Target: an effective hole mass of 0.19 mₑ, with a tolerance of 0.03 mₑ. Candidates: 9 crystals that contain nitrogen. Each is calculated in turn with LDA in CP2K 2026.2.

The table below lists the minimum direct gap for each candidate, taken from earlier calculations.

| candidate | structure | minimum direct gap (eV) |
|---|---|---|
| ScGaN2 | P3m1 | 2.377 |
| Ga2B2AsN3 | Pmm2 | 1.417 |
| AlBAsN | P3m1 | 0.587 |
| BN | zinc blende | 8.819 |
| GaAlN2 | Pca2_1 | 3.220 |
| GaInN2 | I-42d | 0.518 |
| Y2Al5N7 | R-3m | 1.277 |
| ScAl2In2N5 | R3m | 1.266 |
| Y2ScInN4 | P2/m | 0.635 |

For crystals that contain nitrogen, earlier results show that the effective hole mass is mostly larger where the minimum direct gap is larger. We let this guide the search.

1. For ScAl2In2N5, the first crystal calculated, the effective hole mass is 0.68 mₑ.
2. That result is too high, so a crystal with a smaller minimum direct gap comes next: GaInN2, whose minimum direct gap is 0.518 eV. It gives 0.20 mₑ.

The value is within the tolerance, so the search ends with this crystal after two runs.